This section describes a search among 14 crystals of space group P4/mmm for one whose mean nearest-neighbour distance equals 3.093 Å, within 0.040 Å. Each candidate is calculated individually with RPBE in GPAW.

Each candidate is listed below together with its mean atomic mass, which is already known.

| candidate | mean atomic mass (u) |
|---|---|
| Ge2TeS | 76 |
| AlGaNi2 | 54 |
| K2TaNbO6 | 45 |
| AlSb | 74 |
| HfRuN2 | 77 |
| Ga2Fe | 65 |
| Al2CoRu | 53 |
| ZrVC2 | 42 |
| TaNbC2 | 74 |
| Co2Cu | 60 |
| SnSb | 120 |
| NbVC2 | 42 |
| Al2Rh | 52 |
| TaAl4W | 79 |

For crystals of space group P4/mmm, previous results indicate that the mean nearest-neighbour distance is mostly larger where the mean atomic mass is higher. The next candidate is chosen on this basis. Starting with TaNbC2, the result obtained is 2.246 Å. This is too low, so a crystal with a higher mean atomic mass is chosen next: SnSb, with a mean atomic mass of 120 u. It gives 3.105 Å. This crystal is therefore the one sought, and the search ends after two runs.